**Which of the crystals that contain silicon reaches the wanted elastic constant C13**

This section describes a search among 13 crystals that contain silicon for an elastic constant C13 of 31.6 GPa, within a tolerance of 2.0 GPa. Each candidate was calculated in turn with r2SCAN as implemented in GPAW 26.7.0. The table below gives the formation energy for each candidate, as obtained in earlier calculations.

```json
[
  {"candidate": "MgSiAs2", "structure": "I-42d", "formation energy (eV/atom)": -0.424},
  {"candidate": "SiGe", "structure": "wurtzite", "formation energy (eV/atom)": 0.038},
  {"candidate": "Be2SiGeAs4", "structure": "I-4", "formation energy (eV/atom)": -0.277},
  {"candidate": "ZnSiP2", "structure": "I-42d", "formation energy (eV/atom)": -0.408},
  {"candidate": "Si5Sn", "structure": "P3m1", "formation energy (eV/atom)": 0.107},
  {"candidate": "WSi2", "structure": "I4/mmm", "formation energy (eV/atom)": -0.302},
  {"candidate": "Si3Sn", "structure": "P3m1", "formation energy (eV/atom)": 0.151},
  {"candidate": "BeSiAs2", "structure": "I-42d", "formation energy (eV/atom)": -0.301},
  {"candidate": "MgSiP2", "structure": "I-42d", "formation energy (eV/atom)": -0.528},
  {"candidate": "SiGe3", "structure": "P-4m2", "formation energy (eV/atom)": 0.013},
  {"candidate": "TaNbSi2", "structure": "P4/mmm", "formation energy (eV/atom)": -0.148},
  {"candidate": "SiGe", "structure": "P-6m2", "formation energy (eV/atom)": 0.032},
  {"candidate": "HfTaSi2", "structure": "P4/mmm", "formation energy (eV/atom)": -0.317}
]
```

The choice is guided by earlier results for crystals that contain silicon: those with a higher formation energy mostly have a lower elastic constant C13.

We started with SiGe3, which gives 49.0 GPa. Since the result is too high, we moved to a higher formation energy and calculated Si3Sn (0.151 eV/atom), obtaining 28.8 GPa. A linear estimate from the last two results places the target near a formation energy of 0.132 eV/atom. The closest remaining candidate is Si5Sn, at 0.107 eV/atom, which gives 36.8 GPa. Taken together, the results so far and the rule that guided the search place the wanted crystal at a formation energy between 0.107 eV/atom and 0.151 eV/atom. None of the candidates not yet computed falls within this interval, so the search ends here. The closest result was obtained for Si3Sn, at 28.8 GPa.